### Target elastic constant C12: a search among crystals of two elements

Target: an elastic constant C12 of 31 GPa, within 6 GPa, among 15 crystals of two elements. Candidates are calculated sequentially with MACE-MPA-0 in MACE. The candidates and their volume per atom, as found in earlier calculations, are as follows.

```
candidate	structure	volume per atom (Å³)
Ti3Pd	Cu3Au type	16.34
Pd5Sn	R32	16.21
Hg3P2	Ia-3	25.43
CoCu	P-3m1	11.41
NbH2	fluorite	7.86
Cd2Pt	antifluorite	22.30
Sc2O3	P-3m1	11.26
GeSb7	R3m	31.31
LiAu8	I4/mmm	17.62
MnW3	Pm-3n	14.83
LiZr	CsCl type	18.81
FeRh	CsCl type	13.72
V2Ni	antifluorite	14.60
CoCu2	fluorite	14.62
Al2Ni	I4/mmm	13.29
```

The search draws on a trend seen in earlier results for crystals of two elements, where a larger volume per atom mostly comes with a lower elastic constant C12. We begin with Ti3Pd, which gives 129 GPa. The result lies above the target. We therefore move to a larger volume per atom and try Hg3P2 (25.43 Å³), which gives 31 GPa. That matches the target within the tolerance, and the search stops.